We searched for the pressure that gave PbTiO3 (cubic perovskite) a change in volume per atom of -4.2 %, within 0.3 %. The calculations used PBE in VASP 6.6.1. The available settings were 4, 8, 12 and 16 GPa. No others could be used.

The search began at 4 GPa, which gave -2.2 %. The first run had used the setting at one end of the range. Its result was too high. Only settings on one side were left. The next was 8 GPa. It gave -4.1 %. The target was -4.2 %, and this result fell within the tolerance. The search ended.